Setting the minimum direct gap of SnPb3Te4 (P4/mmm) through the biaxial strain in the (001) plane

Calculations with r2SCAN, carried out in VASP, are used to find the biaxial strain in the (001) plane at which SnPb3Te4 (P4/mmm) has a minimum direct gap of 0.661 eV, to within 0.010 eV. The geometries on which these values rest were obtained by relaxation with PBE. At settings other than -2.4, -1.2, 0, +1.2 and +2.4 %, no runs could be done.

At 0 %, the first calculation yields 0.627 eV.
This value is too low. Since a single run does not indicate in which direction to proceed, a second run is made at +1.2 %. It gives 0.667 eV.
This lies within the tolerance, and the search ends after two runs.